## On the share of Li replaced by Na required for a given mean nearest-neighbour distance in Li (bcc)

The question addressed here is what share of Li replaced by Na gives Li (bcc) a mean nearest-neighbour distance of 3.622 Å, allowing a deviation of 0.030 Å. It is answered by calculations with PBEsol in VASP. The setting may take the values 0, 16.7, 66.7, 83.3 and 100 % and no others.

The value obtained at 16.7 %, the starting point, is 2.994 Å. The result lies too low, and one run alone does not indicate the direction of change. A second calculation at 0 % yields 2.962 Å. Since the last change was in the wrong direction, 66.7 % is tried instead and yields 3.337 Å.

Continuing beyond the last setting to 83.3 % gives 3.451 Å, as the previous step had not gone far enough. Since the last change was in the correct direction but insufficient, 100 % is tried next and yields 3.608 Å. This result is close enough to the target, within the stated tolerance, and the search ends at this point.